## Search among films that contain silicon for a given minimum direct gap

The question is which of 15 films that contain silicon has a minimum direct gap of 0.941 eV, within 0.100 eV. The minimum direct gap is calculated with PBEsol in SIESTA, one candidate after the other. Earlier calculations give the mean nearest-neighbour distance of every candidate. The values are listed below.

```
candidate,crystal structure,film,mean nearest-neighbour distance (Å)
TiSiO4(100),Cmmm,9.4 Å,1.784
CaAl2Si2(11-20),–,"8 Å, Ca at the surface",2.586
Si3N4(0001),P6_3/m,5.9 Å,1.676
SiSe2O6(010),P2_1/c,6.5 Å,1.801
Si4SeO7(110),–,"12 Å, Se at the surface",1.673
SrCaAl4Si4(11-20),–,"8 Å, Sr at the surface",2.591
Ba2Si(111),antifluorite,9.3 Å,3.400
ZnSiAsP(11-20),–,"8 Å, As at the surface",2.321
SrAl2Si2(11-20),P-3m1,8.4 Å,2.608
Si4Br(111),–,"13 Å, H-capped, Br at the surface",2.317
SiO2(100),rutile,4.2 Å,1.708
Si4SO7(110),–,"12 Å, S at the surface",1.661
SnSiO4(010),–,"9 Å, O at the surface",1.801
SiSnSeO3(010),–,"9 Å, Se at the surface",1.897
Si4Cl(111),–,"13 Å, H-capped, Cl at the surface",2.253
```

In earlier results for films that contain silicon, the mean nearest-neighbour distance and the minimum direct gap mostly move in opposite directions. A larger mean nearest-neighbour distance points to a smaller minimum direct gap. This guides the search.

We start with SiSe2O6(010). It gives 2.343 eV. The result is above the target. Next is Si4Br(111), whose mean nearest-neighbour distance is larger, at 2.317 Å. It gives 1.392 eV. A straight line through the last two results points to a mean nearest-neighbour distance of about 2.562 Å. So CaAl2Si2(11-20), with 2.586 Å, is next. This gives 0.880 eV. This is the crystal the search looked for.